The aim is to find which of 15 crystals that contain magnesium has a Debye temperature of 460.8 K, to within 10.0 K. The Debye temperature is calculated with PET-OMat-S in UPET, one candidate at a time.

Previous calculations give the volume per atom for each of the candidates. These values are set out in the table that follows.

```
candidate            volume per atom (Å³)
MgMnO2 (Cm)                         13.24
MgPb2Se2S (P-3m1)                   25.94
Mg2Cu2SnSb (P-4m2)                  20.11
Mg3Zn3Se4S2 (P-4m2)                 24.01
Mg2Cd2Te3Se (Pmm2)                  33.53
Mg2Cd3SeS4 (R3m)                    25.65
Ba2MgTeO6 (Fm-3m)                   13.99
MgZnCd2S4 (Pm)                      23.86
MgCu2SiS4 (Pmn2_1)                  18.97
Mg3H2Cl4 (I4/mmm)                   22.36
MgTi4CoO8 (F-43m)                   11.10
Mg2GaAgSe4 (I-42m)                  26.33
YMgAuPb (F-43m)                     23.66
MgZnCd2Te4 (Cm)                     34.13
MgIr3N (Pm-3m)                      13.82
```

In earlier results for crystals that contain magnesium, a lower Debye temperature was mostly found where the volume per atom was larger. This relation, limited to crystals that contain magnesium, is used to select candidates.

First, Mg3H2Cl4 is calculated, giving a Debye temperature of 327.6 K. Too low, so the search moves to a smaller volume per atom. Ba2MgTeO6, at 13.99 Å³, yields 454.1 K. This crystal matches the target within the tolerance and is the one sought.